The task was to determine the biaxial strain in the (10-10) plane that brings the density of SiC (P6_3mc) to 3.17 g/cm³ within 0.01 g/cm³. I used EDIP in LAMMPS for this. Please keep in mind that the runs are restricted to -1.5, 0, +1.5 and +3 %.

The first run, at 0 %, gave 3.21 g/cm³. It is known that stretching a crystal usually lowers its density. As the value was too high, the next run used +1.5 %, and the result was 3.14 g/cm³. The search ends without a suitable setting. Between the neighbouring settings 0 % and +1.5 %, the results enclose 3.17 g/cm³, yet both fall outside the tolerance. The nearest is +1.5 %, at 3.14 g/cm³, and linear interpolation places the target at roughly +0.9 %.